We want to find the pressure that brings the bulk modulus of LiCl (rock salt) to 56 GPa, within 2 GPa. The bulk modulus is calculated with PBE, using Quantum ESPRESSO. Runs are possible at 0, 2.5, 5 and 7.5 GPa and at no other setting.

A first run at 5 GPa gives 52 GPa.

The value is below the target. With only one run it is not yet clear which direction raises it, so the next run is at 0 GPa, which gives 32 GPa.

The result moved away from the target. The next run therefore goes to the other side, at 7.5 GPa, and gives 61 GPa.

The target of 56 GPa falls between the results of neighbouring settings 5 GPa and 7.5 GPa. Neither of these is within the tolerance, and there is no setting in between, so the search stops here. The closer of the two is 5 GPa, with 52 GPa. On a straight line between the two results, 56 GPa would be reached at about 6.1 GPa.